The aim is to find, among 15 crystals of space group Cmcm, one with a volume per atom of 14.93 Å³ (tolerance 0.60 Å³). Each candidate is calculated in turn with PBE in Quantum ESPRESSO. The mean atomic mass of each candidate is already known:

```
candidate,mean atomic mass (u)
Li4SiO4,13.32
Na3TiF8,22.40
Ti2Pd3,83.00
CoSO4,25.83
Li4GeO4,18.27
ZrPbH3,60.29
ZrGeH3,33.38
Na2PdAs2,60.45
Au2PbP2,132.62
BaCdSeO,86.18
ZrSnH3,42.59
TiFeO3,30.34
Hf2Ag,154.95
SrCuBiO3,68.02
SrMg2,45.41
```

Among crystals of space group Cmcm, a higher mean atomic mass has mostly gone with a larger volume per atom in earlier results, so the search uses that.

1. First candidate: SrMg2, with a volume per atom of 32.13 Å³.
2. Above target, so the next candidate has a lower mean atomic mass: Li4SiO4 at 13.32 u. It gives 9.19 Å³.
3. From a straight-line estimate the target should lie at a mean atomic mass of about 21.35 u. Next is Na3TiF8 (22.40 u), giving 15.20 Å³.

That is close enough to 14.93 Å³ to be within the tolerance, so this crystal is the one sought.